# Choice of strain along [100] under uniaxial stress for a required volume per atom in LiCoF4 (P2_1/c)

We need the strain along [100] under uniaxial stress that brings the volume per atom of LiCoF4 (P2_1/c) to 11.619 Å³, within 0.010 Å³. Runs are made with MACE-MPA-0 in MACE. Runs are possible at -3, -2, -1 and 0 % only.

We begin at 0 % and get 11.686 Å³. Current result: too high. From physics, stretching a crystal usually gives it more volume. So the search moves to -1 %. Result: 11.617 Å³. The result is close enough to 11.619 Å³. The search ends here, after two runs. By interpolation, the setting for exactly 11.619 Å³ is about -0.97 %.